Search over pressure for a given volume per atom of Zn2PH (P-6m2)

For Zn2PH (P-6m2), we look for the pressure at which the volume per atom equals 15.0 Å³ within a tolerance of 0.1 Å³. The answer is found by running PBEsol calculations in VASP at several settings. Because runs are possible only at 0, 2, 4 and 6 GPa, any setting outside this list lies beyond what the data set can address.

A first calculation at 0 GPa returns 15.8 Å³. The result up to here was too high. Given that pressure lowers the volume per atom, the appropriate next setting was 2 GPa, and it gave 15.4 Å³. According to a linear estimate based on the last two runs, the target is reached at about 4.0 GPa. The nearest available setting is 4 GPa, where the result is 15.0 Å³. That result lies close enough to the target of 15.0 Å³, and no further runs were needed.